The question is which biaxial strain in the (110) plane brings the volume per atom of Al2RuMo5 (P-4m2) to 14.547 Å³, within 0.030 Å³. Calculations with PBEsol in VASP 6.6.1 answer it. Runs are available only at -1.6, -0.8, 0, +0.8 and +1.6 %.

The first run, at 0 %, gives 14.705 Å³. The result so far is too high, and stretching a crystal usually gives it more volume. This points to −1.6 %, which gives 14.427 Å³. By a linear estimate the target lies at about −0.91 %. The next run is at the nearest available setting, −0.8 %: 14.565 Å³. This meets the target of 14.547 Å³ within tolerance, so no further runs are needed.